Our question: at what pressure does the volume per atom of SiGe5 (P3m1) reach 22.033 Å³, within 0.020 Å³? We answer it with Tersoff calculations in LAMMPS 22 Jul 2025. Keep in mind that we cannot pick any setting we like. Runs exist for 0, 0.5, 1 and 1.5 GPa and nothing else.

First try: 0 GPa. This gives 22.163 Å³.

Physics tells us that pressure lowers the volume per atom. The value is too high, so we step to 1 GPa. The result is 21.892 Å³.

Fit a straight line to the last two points. The target falls at roughly 0.48 GPa. So we run at 0.5 GPa, the nearest setting. We get 22.025 Å³.

That meets the tolerance. No further runs are needed.